With r2SCAN+rVV10 in the unnamed plane-wave code, 13 crystals of space group I-42d are calculated one at a time until a mean nearest-neighbour distance within 0.02 Å of 2.47 Å is found. Known mean atomic mass of the candidates:

```
candidate  mean atomic mass (u)
MgSiAs2                      51
AgInTe2                     119
LiInS2                       46
HgZnTe2                     130
MgZnTe2                      86
LiAlS2                       25
LiGaS2                       35
InCuSe2                      84
MgGeAs2                      62
MgSiP2                       29
CuPN2                        31
InAgSe2                      95
LiYS2                        40
```

For crystals of space group I-42d, previous results show that the mean nearest-neighbour distance is mostly larger where the mean atomic mass is higher. The next candidate is chosen with this in mind.

The search starts with LiInS2, which gives 2.43 Å.

Too low. Moving to a higher mean atomic mass, the search takes MgSiAs2, whose mean atomic mass is 51 u, and obtains 2.42 Å.

Deviation from the rule for MgSiAs2: result further from target. The mean atomic mass is not all that counts. Search continued. Since the value lies below the target, MgGeAs2 is chosen for its higher mean atomic mass of 62 u. Its result is 2.47 Å.

This crystal meets the target of 2.47 Å, which concludes the search after three runs.